Calculations with revPBE+D3(BJ) in CP2K 2026.2 were used to find the pressure at which the band gap of Ca4SbBr2N (I-4m2) came to 1.510 eV, to within 0.008 eV. Runs were available for 0, 1, 2, 3 and 4 GPa, and only for these.

The first run, at 3 GPa, gave 1.550 eV. The first value exceeded the target, and a second run at 1 GPa was needed to find the direction. It gave 1.632 eV. Taking a straight line through the previous two runs, the target lay at about 4.0 GPa. 4 GPa was the nearest setting available and gave 1.510 eV. Since this met the target within the tolerance, the search was complete after three runs.

The runs described above are listed below in the order in which they were carried out.

| pressure (GPa) | band gap (eV) |
|---|---|
| 3 | 1.550 |
| 1 | 1.632 |
| 4 | 1.510 |